### The mean nearest-neighbour distance of crystals of space group R3m and the search for a target value

Which of 13 crystals of space group R3m has a mean nearest-neighbour distance of 1.89 Å, within 0.02 Å? To answer this, candidates are calculated one after another with PBE in VASP 6.6.1. For every candidate, the mean atomic mass is known beforehand, as shown below.

```json
[
  {"candidate": "NiCu3Ag2Sn2", "mean atomic mass (u)": 88},
  {"candidate": "MgAlGaO4", "mean atomic mass (u)": 26},
  {"candidate": "MgZn3HgS5", "mean atomic mass (u)": 58},
  {"candidate": "AlGaO3", "mean atomic mass (u)": 29},
  {"candidate": "Zn4CdS5", "mean atomic mass (u)": 53},
  {"candidate": "ZnCdSeS", "mean atomic mass (u)": 72},
  {"candidate": "ZnCuSe2", "mean atomic mass (u)": 72},
  {"candidate": "Ga4SbAsP2", "mean atomic mass (u)": 67},
  {"candidate": "LiFe3Co3Ge4", "mean atomic mass (u)": 58},
  {"candidate": "HfNbSiC", "mean atomic mass (u)": 78},
  {"candidate": "In4Au3P7", "mean atomic mass (u)": 91},
  {"candidate": "InBSbN", "mean atomic mass (u)": 65},
  {"candidate": "Al3GaAs2P2", "mean atomic mass (u)": 45}
]
```

Earlier results for crystals of space group R3m show that those with a higher mean atomic mass mostly have a larger mean nearest-neighbour distance. This was used to guide the choice of the next candidate.

We start with ZnCuSe2, which gives a mean nearest-neighbour distance of 2.42 Å. The value lies above the target. The next candidate, AlGaO3, has a lower mean atomic mass of 29 u and gives 1.91 Å. The result matches the target of 1.89 Å within the tolerance, so this crystal is the one sought.